For NbC (rock salt), which biaxial strain in the (111) plane brings the density to 7.92 g/cm³, within 0.02 g/cm³? We calculate it with PBE, using GPAW. The available runs are at -4.5, -3, -1.5 and 0 % only.

At 0 % the result is 7.76 g/cm³. The value so far is too low. Since stretching a crystal usually lowers its density, the next setting to try is −3 %, and it gives 8.07 g/cm³.

Fit a straight line to the last two results and the target lands at roughly −1.5 %. At −1.5 %, the nearest setting, we get 7.91 g/cm³. That is within the tolerance, so the search stops here.